For CsW2O6 (Fd-3m), I want to know at which biaxial strain in the (001) plane the volume per atom equals 15.280 Å³ to within 0.040 Å³. I run GPAW 26.7.0 with PBEsol at a series of settings to find out. For this question I am limited to the settings -2, -1, 0, +1 and +2 %, and I cannot place runs between them.

At −2 % I get 14.900 Å³.

The value so far was too low. Since stretching a crystal usually gives it more volume, I moved to 0 %, on the side this points to, and obtained 15.301 Å³. With that, the target of 15.280 Å³ is met within the tolerance, after two runs in total.